The task is to find, among 8 crystals of space group P4/mmm that contain oxygen, a crystal whose mean nearest-neighbour distance is 2.0703 Å. A deviation of 0.0090 Å is allowed. The calculations use CHGNet 0.3.0 in the chgnet package, one crystal after another. For every candidate we already know the mean atomic mass. The table gives it.

| candidate | mean atomic mass (u) |
|---|---|
| LaScAl2O6 | 33.38 |
| La3Al2FeO9 | 44.70 |
| SrTiFe2O6 | 34.32 |
| KRuSn2O6 | 47.36 |
| Ba2TiSnO6 | 53.72 |
| BaCaHf2O6 | 63.04 |
| RuSnPb2O6 | 73.02 |
| BaSnSO2 | 64.02 |

Among crystals of space group P4/mmm that contain oxygen, a higher mean atomic mass mostly goes with a larger mean nearest-neighbour distance. This is known from earlier results, and it guides our choice.

The first candidate is Ba2TiSnO6. Its mean nearest-neighbour distance comes out as 2.1920 Å. Too high. We move to a lower mean atomic mass and choose La3Al2FeO9 (44.70 u). This gives 2.0652 Å. This crystal is the one we were looking for.